Calculations with SevenNet-l3i5, run in SevenNet, are used to locate the pressure at which the volume per atom of ZrN (rock salt) comes to 11.92 Å³, with a tolerance of 0.02 Å³. Calculations are available at 0, 2.5, 5, 7.5 and 10 GPa and at no other settings.

At 0 GPa, the starting point, the result is 12.28 Å³. So far the result is too high. It is known that pressure lowers the volume per atom, and this points the search toward 5 GPa. The value there is 12.04 Å³. Drawing a straight line through the two latest points, one expects the target at roughly 7.5 GPa. At 7.5 GPa, the nearest setting available, the calculation gives 11.93 Å³. That is close enough to the target of 11.92 Å³, so no further run is needed.